To find out at which biaxial strain in the (0001) plane the density of BaSrTi2O6 (R3m) equals 5.768 g/cm³ within 0.020 g/cm³, a series of PBEsol runs was made in Quantum ESPRESSO. Runs exist for -2, -1, 0, +1 and +2 % and for no other settings.

Starting at -2 %, we get 5.798 g/cm³. So far the result is too high. We know that stretching a crystal usually lowers its density, so the search moves to -1 %. That run gives 5.712 g/cm³. Neither -2 % nor -1 % gives a result within the tolerance, although the target of 5.768 g/cm³ lies between them and no setting sits in between. The best available is -2 %, which gives 5.798 g/cm³. Drawing a straight line between the two results, the target would be reached at roughly -1.7 %.